Among 16 crystals that contain antimony, the one with a longitudinal speed of sound of 3.729 km/s, within 0.070 km/s, is sought. Candidates are calculated one after another with PET-OMAD-S, using UPET 0.3.1.

The following table gives the known mean atomic mass of every candidate.

\begin{tabular}{lr}
\hline
candidate & mean atomic mass (u) \\
\hline
Mg6Bi3Sb (Cm) & 89.45 \\
Ga5Sb4As (R3m) & 91.06 \\
Al6Sb3AsP2 (Pmm2) & 55.34 \\
La2SbAs (P4/mmm) & 118.63 \\
ZnSiSbAs (I2\_12\_12\_1) & 72.54 \\
In6SbAs3P2 (Cm) & 91.45 \\
In3SbAs2 (I-4m2) & 102.68 \\
Al5InSb5As (Cm) & 77.79 \\
IrSbSe (P2\_13) & 130.98 \\
Al2GaSbAs2 (Cm) & 65.88 \\
In4SbAs2P (R3m) & 95.23 \\
Mg4AlSb (R-3m) & 40.99 \\
Mo6SbSe8 (R-3) & 88.62 \\
Ga2CdSnSb4 (Cm) & 107.20 \\
Hf2Be2AlSb (P-6m2) & 87.29 \\
CuAu3Sn2Sb2 (P2/m) & 141.92 \\
\hline
\end{tabular}

Among crystals that contain antimony, earlier calculations indicate that those with a higher mean atomic mass generally have a lower longitudinal speed of sound, and the selection was made on this basis.

1. The search begins with ZnSiSbAs, which gives 4.648 km/s.
2. To lower the result, a candidate with a higher mean atomic mass is selected: Ga2CdSnSb4 (107.20 u), giving 3.501 km/s.
3. A linear estimate based on the two most recent results suggests a mean atomic mass near 100.31 u. Calculated next is In3SbAs2, the nearest remaining at 102.68 u, giving 3.702 km/s.

This crystal is therefore the one sought.